**Searching crystals that contain nitrogen for the desired shear modulus**

The aim here is to find which of 10 crystals that contain nitrogen has a shear modulus of 175 GPa within 2 GPa, calculating the shear modulus with HSE06 in the unnamed code for one candidate at a time.

The following table gathers the volume per atom of the candidates, taken from earlier calculations.

| candidate | structure | volume per atom (Å³) |
|---|---|---|
| Si3Sn3N8 | Imm2 | 10.6 |
| Y3InN | Pm-3m | 22.1 |
| Sc2InN3 | I4/mmm | 11.7 |
| Ge3Sn3N8 | Imm2 | 11.4 |
| Si2GeSn3N8 | Cm | 10.9 |
| SiGe2Sn3N8 | Cm | 11.1 |
| Sc4AlInN6 | Cmmm | 11.1 |
| Sc2AlN3 | I4/mmm | 10.4 |
| Ti4C3N | Pm-3m | 9.8 |
| TaN | rock salt | 10.5 |

Among crystals that contain nitrogen, a larger volume per atom has mostly gone along with a lower shear modulus in earlier results, which served as a guide in this search. The first calculation, for Ge3Sn3N8, gives a shear modulus of 130 GPa. Since the result lies below the target, the next candidate has a smaller volume per atom. It is Ti4C3N, at 9.8 Å³, and it gives 224 GPa. From a straight line through the last two results, the target should lie at a volume per atom of about 10.6 Å³. Among the remaining crystals, Si3Sn3N8, at 10.6 Å³, is closest and gives 131 GPa. A straight line through the last two results puts the target at a volume per atom of about 10.2 Å³. Of the candidates left, Sc2AlN3 comes nearest, at 10.4 Å³, and it gives 174 GPa. The value is close enough to 175 GPa to identify this crystal as the one sought, after four runs.